# BN (zinc blende): thickness of a film with (110) faces required for a target surface energy

The question is at which thickness of a film with (110) faces the surface energy of BN (zinc blende) reaches 3.17 J/m², within 0.01 J/m². Calculations with PET-MAD-S 1.6 in UPET 0.3.1 answer it. No settings other than 3.8, 6.4, 9 and 11.5 Å were accessible to the calculations.

A first calculation at 11.5 Å gives 2.89 J/m².
The first run, at the extreme end of the available settings, gives a value below the target, so only the settings on one side remain. The next is 6.4 Å, which gives 2.93 J/m².
Since the last step fell short in the right direction, the next run goes on to 3.8 Å and gives 3.17 J/m².
The search thus ends after three runs, the target of 3.17 J/m² being met within the tolerance.